Searching among crystals that contain antimony for a target Young's modulus

Using PET-OMat-S in UPET, we compute the Young's modulus of 12 crystals that contain antimony one by one until a candidate reaches 105 GPa within 4 GPa.

We list the mean nearest-neighbour distance of all candidates, taken from earlier calculations, in the table below.

| candidate | mean nearest-neighbour distance (Å) |
|---|---|
| FeCoSb2PS (Pm) | 2.349 |
| NiAuSnSb (P3m1) | 2.663 |
| Ga2InBSb4 (P3m1) | 2.570 |
| NaHgSb (P4/nmm) | 3.093 |
| Ga3SbAsP (Pm) | 2.461 |
| LiCdSb (P6_3mc) | 2.893 |
| Al3Ga3Sb2As4 (Cm) | 2.516 |
| Al2Ni3Sb2 (Cm) | 2.499 |
| AlGa2In3Sb6 (P3m1) | 2.754 |
| ScMn2Sb2 (P-3m1) | 2.742 |
| In4Sb2AsP (P1) | 2.684 |
| Ga6SbAs5 (Cm) | 2.503 |

The choice of candidates follows a trend seen in earlier results for crystals that contain antimony. In these, a larger mean nearest-neighbour distance usually comes with a lower Young's modulus. We start with LiCdSb and obtain a Young's modulus of 37 GPa. To bring the value up, we move to Al3Ga3Sb2As4, which has a smaller mean nearest-neighbour distance (2.516 Å). Its result is 87 GPa. From a straight line through the two most recent results, the target corresponds to a mean nearest-neighbour distance of about 2.380 Å. The closest remaining crystal is FeCoSb2PS (2.349 Å), with a result of 170 GPa. The value exceeds the target. We therefore choose Ga6SbAs5, whose mean nearest-neighbour distance is larger at 2.503 Å, and obtain 87 GPa. A straight line through the last two results puts the target at a mean nearest-neighbour distance of about 2.470 Å. Of the remaining candidates, Ga3SbAsP comes closest (2.461 Å) and gives 91 GPa. The results to date and the search rule narrow the mean nearest-neighbour distance of the wanted crystal to the range from 2.349 Å to 2.461 Å. No candidate that we have not yet tried falls within it, so the search stops after five runs. The closest value comes from Ga3SbAsP, at 91 GPa.